# Finding the biaxial strain in the (001) plane at which VCoSi (half-Heusler) reaches a target minimum optical phonon frequency

At which biaxial strain in the (001) plane does the minimum optical phonon frequency of VCoSi (half-Heusler) come to 297.60 cm⁻¹, within 2.00 cm⁻¹? This was determined from PBEsol calculations in the unnamed plane-wave code. Within this study, runs can be made at 0, +1, +2 and +3 % and at no other setting.

We started at 0 %, which gives 307.63 cm⁻¹. +1 % was tried next, because the first run, made at the end of the range of settings, gave a value that was too high and left candidates on one side only. It gave 296.46 cm⁻¹.

Since this result is within the tolerance, no further runs were needed. In total, the search took two runs. The interpolated setting for exactly 297.60 cm⁻¹ is about +0.90 %.